**Young's modulus of crystals of space group Cm: search for a target value**

To identify a crystal with a Young's modulus of 73.61 GPa (tolerance 10.00 GPa) among 10 crystals of space group Cm, candidates were calculated sequentially with PET-MAD-S 1.6+D3(BJ) in UPET.

Values of volume per atom for each candidate, from earlier calculations, are listed below.

```
candidate	volume per atom (Å³)
PtSn3Se2S6	22.543
Mo5Te2Se8	21.728
GeSn2Se4S2	23.851
In4Se3S	28.513
TiSn3Se2S6	23.130
GaIn5Sb4P2	30.169
Sc4AlGaIn2N8	10.848
YSc5InN7	11.828
YGa4InN6	12.785
Al3GaIn2N6	12.018
```

The selection uses a trend from earlier results for crystals of space group Cm: where the volume per atom is larger, the Young's modulus is mostly lower.

Starting with Al3GaIn2N6, the result is 246.34 GPa. Above target. Next is Mo5Te2Se8, with a larger volume per atom (21.728 Å³). Result: 70.89 GPa. With this result the target of 73.61 GPa is met. This is the crystal sought.